# Strain along [0001] under uniaxial stress and the volume per atom of CoNi4Si10 (R-3m)

We seek the strain along [0001] under uniaxial stress that brings the volume per atom of CoNi4Si10 (R-3m) to 12.80 Å³, within 0.01 Å³, using r2SCAN calculations in VASP. Runs can be made only at -2.25, -1.5, -0.75 and 0 %.

The first run is at −1.5 % and gives 12.69 Å³. The value so far is too low. Since stretching a crystal usually gives it more volume, the next setting is −0.75 %, on the side this indicates. It gives 12.75 Å³. A straight line through the last two runs reaches the target at about −0.12 %. The nearest available setting is 0 %, which gives 12.80 Å³. The result lies within the tolerance around the target 12.80 Å³. The search stops after three runs.